We want the lattice parameter a of Ge2N2O (Cmc2_1) to be 9.088 Å, give or take 0.020 Å. The setting we change is the share of Ge replaced by Si. Each run is a PBE calculation in VASP 6.6.1. Keep the available settings in mind. They are 0, 25, 50, 75 and 100 %, and nothing in between.

The first try is at 100 %, and it gives 8.966 Å. Since the first setting was at the end of the list and gave a value that is too low, the remaining settings all lie on one side. We take 50 %. The result is 9.212 Å. The linear estimate from the last two runs is about 75 %. The nearest setting is 75 %. There we get 9.082 Å. This is close enough to the target of 9.088 Å, and we stop after three runs.